### Tuning the band gap of WSeS (P-3m1) by number of layers

Task: find the number of layers at which WSeS (P-3m1) has a band gap of 1.8 eV ± 0.1 eV, using PBE+D3(BJ) in GPAW. Calculations are limited to the settings 1, 2, 3 and 4 layers.

We start at 4 layers and obtain 0.7 eV. With the starting setting at one end of the range giving too low a value, all remaining candidates lie on one side. Running 2 layers gives 1.0 eV. The target is still not reached after a step in the right direction, so the next run is at 1 layer: 1.8 eV. The result is close enough to 1.8 eV, and the search ends here.